The target is a minimum direct gap of 0.46 eV, within 0.07 eV, among 8 sheets that contain germanium. Each candidate's minimum direct gap is calculated in turn with PBE in Quantum ESPRESSO 7.5.

The mean nearest-neighbour distance for each candidate, from earlier calculations:

<table>
<tr><th>candidate</th><th>mean nearest-neighbour distance (Å)</th></tr>
<tr><td>GePbO2</td><td>2.0017</td></tr>
<tr><td>GeBiSbS4</td><td>2.5554</td></tr>
<tr><td>SrGeO2</td><td>2.0211</td></tr>
<tr><td>Sc2GeS4</td><td>2.5106</td></tr>
<tr><td>GeSb2Te3Se</td><td>2.9542</td></tr>
<tr><td>BaGeO2</td><td>2.0521</td></tr>
<tr><td>GeSeS</td><td>2.4945</td></tr>
<tr><td>GeBiSbSe4</td><td>2.7252</td></tr>
</table>

Among sheets that contain germanium, a larger mean nearest-neighbour distance has mostly gone with a smaller minimum direct gap in earlier results. That guided the choice here. The first candidate is BaGeO2, with a minimum direct gap of 2.21 eV. The result is above the target, so I took GeBiSbSe4, with a larger mean nearest-neighbour distance of 2.7252 Å. It gives 1.04 eV. Since the value is too high, the next choice is GeSb2Te3Se, whose mean nearest-neighbour distance is larger at 2.9542 Å. The result is 0.47 eV. This crystal is the one being sought, so the search ends after three runs.